Searching crystals of three elements for a target mean nearest-neighbour distance

Which of 11 crystals of three elements has a mean nearest-neighbour distance of 2.548 Å, within 0.040 Å? We calculate the mean nearest-neighbour distance with SCAN+rVV10 in VASP, one candidate after another. The mean atomic mass of each candidate is already known and appears in the following table.

| candidate | structure | mean atomic mass (u) |
|---|---|---|
| ScSiSe3 | P-31m | 62.0 |
| HfSiO4 | I4_1/amd | 45.1 |
| Zr3HfS8 | P-3m1 | 59.1 |
| Mg4Te3S | Cm | 64.0 |
| AlIn3As4 | P3m1 | 83.9 |
| ScBO3 | R-3c | 20.8 |
| LaInO3 | R-3c | 60.3 |
| HfSiO4 | F-43m | 45.1 |
| Ti3AlN | Pm-3m | 36.9 |
| MgTaPt2 | P4/mmm | 148.9 |
| MgPb2S3 | Immm | 89.1 |

For crystals of three elements, earlier results link a higher mean atomic mass to a mostly larger mean nearest-neighbour distance, and the search relies on this link.

We begin with HfSiO4 (F-43m), which gives 1.666 Å.

Since the result is too low, the next candidate has a higher mean atomic mass. We choose MgPb2S3 (89.1 u) and obtain 2.734 Å.

A straight line through the last two results crosses the target at a mean atomic mass near 81.4 u. We therefore calculate AlIn3As4, whose mean atomic mass of 83.9 u is closest, and get 2.559 Å.

The value lies within the tolerance, so this is the crystal in question and no further candidates need checking.